The task is to find, among 10 crystals that contain fluorine, one whose density is 3.13 g/cm³, within 0.10 g/cm³. I calculate candidates one by one with HSE06 in VASP 6.6.1.

I start from the known mean atomic mass of the candidates, listed here.

| candidate | structure | mean atomic mass (u) |
|---|---|---|
| TaTlF8 | Amm2 | 53.73 |
| KCdF3 | cubic perovskite | 41.70 |
| CaHF | P-43m | 20.03 |
| CsCdF3 | cubic perovskite | 60.46 |
| RbCdF3 | cubic perovskite | 50.97 |
| Sn3PbF12 | P4/mmm | 49.46 |
| KMgF3 | cubic perovskite | 24.08 |
| Ca4H3F5 | P-43m | 21.53 |
| NaCdF3 | cubic perovskite | 38.48 |
| Ca4H7F | P-43m | 15.53 |

Earlier results for crystals that contain fluorine show that those with a higher mean atomic mass mostly have a higher density, and I use that to guide the choice.

My first calculation is for Sn3PbF12 and gives 3.76 g/cm³. The value is too high. Next is KCdF3, with a lower mean atomic mass of 41.70 u, and it gives 3.99 g/cm³. With KCdF3, the result gets worse instead of better, so the mean atomic mass does not settle everything. Since the result lies above the target, I pick NaCdF3, whose mean atomic mass is lower at 38.48 u. It gives 3.77 g/cm³. The linear estimate from the last two results points to a mean atomic mass of about 29.11 u. KMgF3 is nearest among those left, with 24.08 u, and comes out at 3.12 g/cm³. This lies within the tolerance, so the search ends with this crystal after four runs.